Target for this search: a maximum gap near the Fermi level of 3.07 eV, within 0.10 eV, among 12 point defects in crystals that contain aluminium. The candidates are calculated one by one with LDA in SIESTA. From previous calculations, the following values of the distance to the site's neighbours are known for the candidates.

| candidate | crystal structure | defect | mean distance to neighbours (Å) |
|---|---|---|---|
| ScAlGa2O6 | R3 | 16.7% N | 2.022 |
| InAlSb2 | P3m1 | 25% Zn | 2.613 |
| AlIn5P6 | Pm | Cd-doped, cell of 24 atoms | 2.501 |
| Ba2AlSbO6 | Fm-3m | Cd-doped, cell of 40 atoms | 2.114 |
| Al3InO6 | R3 | 8.33% N | 2.000 |
| GaAlN2 | P-4m2 | 12.5% Ge | 1.894 |
| Al2InN3 | Cmc2_1 | 16.7% O | 1.972 |
| Al3InAs4 | P-43m | Si-doped, cell of 32 atoms | 2.448 |
| AlIn3P4 | R3m | Zn-doped, cell of 32 atoms | 2.391 |
| AlGa2In2N5 | Imm2 | 20% C | 2.065 |
| Sc3Al2N5 | Immm | 10% C | 2.132 |
| GaAlSb2 | R3m | 25% Zn | 2.601 |

The choice is guided by a trend seen in earlier results for point defects in crystals that contain aluminium: where the distance to the site's neighbours is larger, the maximum gap near the Fermi level is mostly smaller.

The search began with Al2InN3 with 16.7% O. Its maximum gap near the Fermi level came out as 1.08 eV. The result falls short of the target. The next candidate is therefore GaAlN2 with 12.5% Ge, whose distance to the site's neighbours is smaller at 1.894 Å. Its result was 3.05 eV. This identifies the crystal in question, and no further candidates were examined.